The question here is which of 8 crystals that contain phosphorus has a band gap of 1.333 eV, within 0.050 eV. The band gap was calculated with LDA+SOC in GPAW, for one candidate at a time. We did not relax the structures again. They had already been relaxed with PBE.

The table below lists the mean atomic mass of each candidate, which is already known.

```
candidate    structure  mean atomic mass (u)
Al4AsP3          P-4m2                    34
InP        zinc blende                    73
Ga3As2P           P3m1                    65
Al2GaP3             Cm                    36
GaInAsP           P3m1                    73
TaReMo2P4         Pmm2                    85
AlGa2AsP2         Imm2                    51
Al4SbAs2P         Amm2                    51
```

Among crystals that contain phosphorus, a higher mean atomic mass mostly goes with a smaller band gap, according to earlier results. This guides which candidate to try next. We started with Al2GaP3, which gives 1.507 eV. This is above the target, so we turned to AlGa2AsP2, whose mean atomic mass of 51 u is higher. Its result is 1.301 eV. That matches the target of 1.333 eV, so this is the crystal sought, found after two runs.